Band gap of Zr2Hf2SeS7 (Cm) as a function of pressure, and where it meets the target

At what pressure does the band gap of Zr2Hf2SeS7 (Cm) come to 0.91 eV, within 0.03 eV? The runs below, done with HSE06 in VASP, answer this. Keep in mind that we can run it at 0, 2, 4 and 8 GPa, and at no other setting.

The first run was at 0 GPa, with a result of 1.13 eV. Next comes 4 GPa, with a result of 0.86 eV. The reason for this choice is that the first run, at an end of the available settings, gave a value that was too high, which leaves only one side open.

Since the target falls between the results at 0 GPa and 4 GPa, I tried 2 GPa, which lies between them. The result was 1.00 eV. The two neighbouring settings 2 GPa and 4 GPa give results on either side of 0.91 eV, and neither is within the tolerance. The better of them is 4 GPa, with 0.86 eV. A straight line between the two results meets the target at about 3.3 GPa, which falls between the available settings.

The table below lists every run from the steps above, in the order they were done.

| pressure (GPa) | band gap (eV) |
|---|---|
| 0 | 1.13 |
| 4 | 0.86 |
| 2 | 1.00 |